Target: a band gap of 3.32 eV within 0.01 eV for Zr4HfO10 (R-3m). Variable: pressure. Calculations: PBE, SIESTA. The admissible settings are 0, 3, 6 and 9 GPa, and no others.

The first run is at 0 GPa and gives 3.28 eV.

Since the first run already sat at an end of the range and came out too low, every remaining candidate lies on one side of it. Next: 3 GPa. Result: 3.31 eV. This is close enough to the target, and the search ends here after two runs.